HfSnS4 (Cmmm): adjusting strain along [100] under uniaxial stress to reach a wanted uniaxial stress

We want to find the strain along [100] under uniaxial stress at which HfSnS4 (Cmmm) has a uniaxial stress of 2.6 GPa, within 0.3 GPa. The runs are done with PBEsol, using VASP. We should keep in mind that runs can only be made at the following settings: -1.5, -0.75, +0.75 and +1.5 %.

We begin at +0.75 % and obtain 1.3 GPa. The value so far is too low. Since more stretching needs more tensile stress, the next setting should lie on the side this indicates, and so we take +1.5 %, which gives 2.5 GPa. With this the target of 2.6 GPa is reached within the tolerance, and the search ends after two runs.